## Determination of the biaxial strain in the (0001) plane at which Ga7As3P4 (R3) attains a specified mean nearest-neighbour distance

The biaxial strain in the (0001) plane at which the mean nearest-neighbour distance of Ga7As3P4 (R3) reaches 2.375 Å, within 0.001 Å, is sought. It is determined by calculations with PBEsol in the unnamed plane-wave code. No settings other than -0.5, 0, +0.5 and +1 % are available for runs.

The initial run is carried out at −0.5 % and gives 2.368 Å.

The current value being too low, the next setting is taken on the side indicated by the fact that stretching a crystal usually moves its atoms apart. At 0 %, 2.375 Å is found. The result agrees with the target, 2.375 Å, to within the tolerance. The search is therefore stopped.